The ionisation energy of films with (10-10) faces: locating a crystal with a wanted value

The task is to find which of 8 films with (10-10) faces has an ionisation energy of 5.95 eV, within 0.06 eV. For this, the ionisation energy of one candidate after another is calculated with rSCAN, using VASP. For the relaxation of the crystal structures, which was done before these calculations, PBEsol had been used.

The band gap of each candidate is known from earlier calculations and is listed in the following table.

```
candidate          crystal structure                    film  band gap (eV)
CdSe(10-10)                 wurtzite                   7.5 Å           1.72
AlN(10-10)                  wurtzite                   5.4 Å           2.98
Sc2Al3GaN6(10-10)                  –  9 Å, Sc at the surface           2.38
YF3(10-10)                     P-3m1                  17.0 Å           7.97
Al3GaIn2N6(10-10)                  –  9 Å, In at the surface           1.50
Al5GaN6(10-10)                     –  9 Å, Al at the surface           3.30
AgCl(10-10)                 wurtzite                  10.9 Å           1.88
GaAs(10-10)                 wurtzite                  13.8 Å           1.17
```

From earlier results it is known that, for films with (10-10) faces, the ionisation energy is mostly higher when the band gap is larger. This rule, which is limited to films with (10-10) faces, is followed here. First, AgCl(10-10) is calculated, and a value of 6.72 eV is found. The result lies above the target. For this reason GaAs(10-10) is taken next, as its band gap is smaller (1.17 eV). A value of 5.16 eV is obtained. If a straight line is drawn through the last two results, the target is expected at a band gap of about 1.53 eV. The closest candidate left is Al3GaIn2N6(10-10) (1.50 eV), for which 5.34 eV is obtained. The result lies below the target. For this reason CdSe(10-10) is taken next, as its band gap is larger (1.72 eV). A value of 5.97 eV is obtained. Since the result is close enough to the target, 5.95 eV, this crystal is taken as the answer.